Calculations with MACE-MPA-0 in MACE are used to find, among 12 crystals that contain indium, a crystal whose Debye temperature equals 288.3 K to within 10.0 K. Only one candidate is calculated at a time.

The candidates are listed below together with their volume per atom, taken from earlier calculations.

| candidate | structure | volume per atom (Å³) |
|---|---|---|
| Al3InSbAs3 | Cm | 26.16 |
| Sc4InN5 | R-3m | 11.81 |
| In3Rh2 | P-3m1 | 19.92 |
| Ti2InGe | P6_3/mmc | 19.18 |
| In3Ni9C | P4/mmm | 12.54 |
| In2Ni3Sn | P-6m2 | 17.53 |
| ZrIn2N3 | Immm | 13.22 |
| Li3In | Fm-3m | 18.78 |
| Sc3Zn2InO8 | R-3m | 12.49 |
| YSc2InN4 | R-3m | 12.74 |
| ScIn3Cu4O8 | C2/m | 14.07 |
| GaIn10Sn | C2 | 26.70 |

In earlier results for crystals that contain indium, the volume per atom and the Debye temperature mostly change in opposite directions. This relation, limited to crystals that contain indium, served as a guide in the search.

For YSc2InN4, the first candidate, the Debye temperature is calculated to be 612.0 K.

As the value exceeds the target, a candidate with a larger volume per atom is chosen, namely In3Rh2 (19.92 Å³), which yields 269.5 K.

Assuming a linear relation between the last two points, the target corresponds to a volume per atom of roughly 19.53 Å³. Among the candidates left, Ti2InGe is closest at 19.18 Å³, and it yields 269.5 K.

A crystal with a smaller volume per atom is required because the result lies below the target. Li3In, with a volume per atom of 18.78 Å³, is calculated next and gives 284.4 K.

This crystal is thus the one sought, and no further candidates were calculated. In total, four runs were made.